The pressure is to be found at which AlInCdO4 (R3m) has a lattice parameter a of 3.330 Å, within 0.002 Å. Calculations are done with PBE in VASP 6.6.1. Only the settings 0, 1.5, 3, 4.5 and 6 GPa can be used for runs.

A first run at 0 GPa gives 3.362 Å. So far the result is too high. It is known that pressure usually shortens the lattice parameters. The next setting was therefore 1.5 GPa, which gave 3.348 Å. The last two runs, joined by a straight line, point to about 3.4 GPa. At 3 GPa, the nearest available, 3.335 Å is obtained. The direction was right, the step too short. The next run, at 4.5 GPa, gives 3.323 Å. The results of 3 GPa and 4.5 GPa, two neighbouring settings, lie on either side of 3.330 Å. Neither is within the tolerance, so no setting is found. The nearer result is that of 3 GPa, 3.335 Å. Interpolating linearly gives an estimate of about 3.6 GPa.